Notes on pressure and the target density of Os (hcp)

Goal for Os (hcp): find the pressure that gives a density of 22.94 g/cm³, to within 0.02 g/cm³. Runs are done in UPET at the PET-OMAD-S level. The available settings are 0, 1.5, 3, 4.5 and 6 GPa, and no others can be run.

The first setting tried is 0 GPa, which gives 22.77 g/cm³.
Pressure raises the density. With the value too low, that points to 3 GPa as the next setting. Result: 22.94 g/cm³.
That is within the tolerance of the target, so the search stops here.